# Selecting from films that contain strontium by surface energy

This search goes through 11 films that contain strontium to find a surface energy of 1.55 J/m², within 0.05 J/m². One candidate is calculated at a time, using PET-MAD-S 1.6+D3(BJ) in UPET.

The mean nearest-neighbour distance of each candidate is known from earlier calculations:

```
candidate       crystal structure    film  mean nearest-neighbour distance (Å)
SrCaF4(101)                P4/mmm  12.9 Å                               2.3841
Sr2CaF6(11-20)              P-3m1   7.9 Å                               2.3540
BaSrCl2F2(110)               Imma   4.3 Å                               2.5890
SrHfO3(100)                  Pnma   5.8 Å                               2.0754
Sr2SO(11-20)                 R-3m   4.0 Å                               2.4491
SrO(110)                rock salt   5.4 Å                               2.4985
SrCaSbI(110)               P4/mmm  13.2 Å                               3.1675
SrIn2P2(11-20)           P6_3/mmc   8.3 Å                               2.6098
BaSrBi(100)                  Imm2   5.1 Å                               3.4183
SrPbF4(11-20)                R-3m   6.3 Å                               2.4434
SrB6(110)                   Pm-3m  14.8 Å                               1.8667
```

For films that contain strontium, earlier results show that the surface energy is mostly lower where the mean nearest-neighbour distance is larger. This helps in choosing which candidate to try.

1. For a start, SrIn2P2(11-20) is taken. Its surface energy is 0.93 J/m².
2. That is too low, so the next candidate has a smaller mean nearest-neighbour distance: Sr2CaF6(11-20), with 2.3540 Å. It gives 0.74 J/m².
3. The value for Sr2CaF6(11-20) moved the wrong way. The rule of thumb based on the mean nearest-neighbour distance is only a guide, and the search continues. Since the value is too low, SrB6(110) is chosen next for its smaller mean nearest-neighbour distance, 1.8667 Å. It gives 3.50 J/m².
4. The last two results, on a straight line, point to a mean nearest-neighbour distance of about 2.2110 Å. Among those left, SrHfO3(100) is closest with 2.0754 Å. Its result is 1.52 J/m².

This is the crystal the search was aiming for.